Here the strain along [010] under uniaxial stress is varied until the minimum direct gap of ZnHgS2 (Cm) comes to 0.71 eV, allowing 0.01 eV either way. Each run is an SCAN calculation in VASP 6.6.1. The atomic positions and cell shapes were taken from a prior r2SCAN relaxation. Only the following settings can be run: -3, -1.5, 0, +1.5 and +3 %.

The first run, at 0 %, gives 0.76 eV. That is too high, and from one run alone it is not clear which way to go, so a second run is made at +3 %. It gives 0.83 eV. A straight line through the last two runs reaches the target at about -2.1 %. The nearest available setting is -1.5 %, which gives 0.71 eV. That is within tolerance of the target, so the search stops here.